### Finding the biaxial strain in the (0001) plane that gives TiSiC2 (R3m) the right density

The aim here is to find the biaxial strain in the (0001) plane at which the density of TiSiC2 (R3m) reaches 3.53 g/cm³, within 0.01 g/cm³. Calculations with PET-OMat-S+D3(BJ) in UPET provide the answer. Because runs can only be performed at -1.5, -0.75, 0, +0.75 and +1.5 %, the question comes down to choosing among these settings.

To begin with, a run at +1.5 % gives 3.49 g/cm³. It is known that stretching a crystal usually lowers its density. Since the value found so far is too low, the search shifts accordingly to +0.75 %, where the result is 3.53 g/cm³. With 3.53 g/cm³ at +0.75 %, the target is met, and the search ends after two runs.